This section searches for the biaxial strain in the (001) plane that gives Si3SnO8 (C2) an effective hole mass of 3.334 mₑ, within 0.030 mₑ, using revPBE+D3(BJ) in CP2K. We did not relax the structures with the same method: that step was done with PBEsol. The workflow can run calculations only at -3.6, -2.4, -1.2 and 0 %.

Our first setting is −2.4 %. The result is 3.279 mₑ. That falls short of the target. To learn which way to move, we run a second calculation at 0 % and obtain 3.552 mₑ.

Since the results at −2.4 % and 0 % bracket the target, we try −1.2 %, which lies between them, and get 3.407 mₑ. No available setting meets the tolerance. The neighbouring settings −2.4 % and −1.2 % bracket the target of 3.334 mₑ, yet both miss it. Of these, −2.4 % comes closest with 3.279 mₑ. Interpolating linearly between their results puts the target at about −1.9 %.